Tuning the maximum zone-centre phonon frequency without LO shift of TiSe2 (CdI2 type) by pressure

I want to find the pressure at which TiSe2 (CdI2 type) has a maximum zone-centre phonon frequency without LO shift of 317 cm⁻¹, within 2 cm⁻¹. For this, I run optB88-vdW calculations in CP2K 2026.2. My calculations are restricted to the settings 0, 1.5, 3 and 6 GPa, so I cannot evaluate any value in between.

My first calculation is at 0 GPa, with a result of 282 cm⁻¹. Because the starting setting was already at the edge of the range and its result was too low, the search can only move in one direction. I take 3 GPa and obtain 302 cm⁻¹.

The linear estimate from the last two runs is about 5.2 GPa. The closest setting is 6 GPa. It gives 317 cm⁻¹. That meets the target of 317 cm⁻¹ within the tolerance, and the search ends after three runs.